Task: find which of 13 crystals that contain copper has a mean nearest-neighbour distance of 2.403 Å, within 0.020 Å. The mean nearest-neighbour distance is calculated for one candidate at a time with r2SCAN in GPAW. Candidates and their known mean atomic mass:

| candidate | structure | mean atomic mass (u) |
|---|---|---|
| CuRh2Sn | Heusler | 97 |
| GaCuSe2 | P4/mmm | 73 |
| MgCu2Ge | Heusler | 56 |
| Al2CuAgTe4 | Ama2 | 92 |
| InCu | WC type | 89 |
| Al5Ni2Cu2Rh | Cm | 48 |
| CuClF | half-Heusler | 39 |
| TlCuSe2 | I-42d | 106 |
| Sc2CuAu | P4/mmm | 88 |
| Cu2S | Pn-3m | 53 |
| GaCu6Bi | Pmm2 | 82 |
| CdCu2GeSe4 | I-42m | 79 |
| VCuCl2F | P2/m | 41 |

In earlier results on crystals that contain copper, mean atomic masses and mean nearest-neighbour distances mostly rise together, a higher mean atomic mass going with a larger mean nearest-neighbour distance. The search relies on this.

1. First, Sc2CuAu is calculated. Its mean nearest-neighbour distance is 2.878 Å.
2. This is too high, so the next candidate has a lower mean atomic mass: CuClF, with 39 u. It gives 2.406 Å.

With this crystal the target 2.403 Å is met, and the search ends after two runs.